# What strain along [0001] under uniaxial stress gives Cu6Hg3As4S12 (R3) the density we are after

The question was at which strain along [0001] under uniaxial stress the density of Cu6Hg3As4S12 (R3) reaches 5.53 g/cm³, to within 0.01 g/cm³. I've tried to answer it with MACE-MPA-0+D3(BJ) calculations in MACE 0.3.16. The set-up only allows runs at -1.5, 0, +1.5 and +3 %, so I can't check any intermediate values.

The first run, at 0 %, gave 5.50 g/cm³.

So far the value had come out too low. As stretching a crystal usually lowers its density, the sensible next step was −1.5 %, and that run gave 5.53 g/cm³.

That falls within the tolerance, so no further runs were needed.